## Finding a crystal with a chosen mean nearest-neighbour distance among crystals that contain cadmium

The question is which of 13 crystals that contain cadmium has a mean nearest-neighbour distance of 2.5855 Å, within 0.0070 Å. The mean nearest-neighbour distance is calculated with Stillinger-Weber in LAMMPS, one candidate at a time.

The mean atomic mass is already known for every candidate, as listed below.

| candidate | mean atomic mass (u) |
|---|---|
| Zn2CdS3 (P6_3mc) | 56.56 |
| ZnCd3Te3Se (R3m) | 108.05 |
| Zn2Cd2Hg2Se3S3 (Pc) | 90.82 |
| Zn2Cd2Se3S (Fmm2) | 78.07 |
| CdHg3Se2S2 (P3m1) | 117.03 |
| Cd2TeS (Pmn2_1) | 96.12 |
| Cd3Hg2Se3S2 (R3m) | 103.94 |
| Zn4CdSe5 (I-4m2) | 76.88 |
| Cd2Hg6Se3S5 (P3m1) | 114.10 |
| CdHg2Se3 (Cmc2_1) | 125.08 |
| ZnCd2SeS2 (P3m1) | 72.22 |
| Cd5HgSe6 (P3m1) | 103.04 |
| Zn2Cd3HgSe6 (Cm) | 95.20 |

For crystals that contain cadmium, previous results suggest that the mean atomic mass and the mean nearest-neighbour distance tend to rise together. So a candidate with a higher mean atomic mass is likely to have a larger mean nearest-neighbour distance as well. First up is Zn4CdSe5, with a mean nearest-neighbour distance of 2.4768 Å. That is too low, so the next candidate should have a higher mean atomic mass: Cd5HgSe6, with 103.04 u. It gives 2.6206 Å. A straight line through the last two results puts the target at a mean atomic mass of about 96.65 u. Of the remaining candidates, Cd2TeS comes nearest (96.12 u), and it gives 2.5941 Å. The linear estimate through the last two runs is a mean atomic mass near 93.87 u. The best match left is Zn2Cd3HgSe6, with 95.20 u, giving 2.5241 Å. Here is where things stand after four runs: no match. The rule we searched by, together with what the runs gave, puts the mean atomic mass of the wanted crystal somewhere from 95.20 u to 96.12 u. None of the remaining untried candidates sits in that range. Of everything computed, Cd2TeS came nearest, with 2.5941 Å.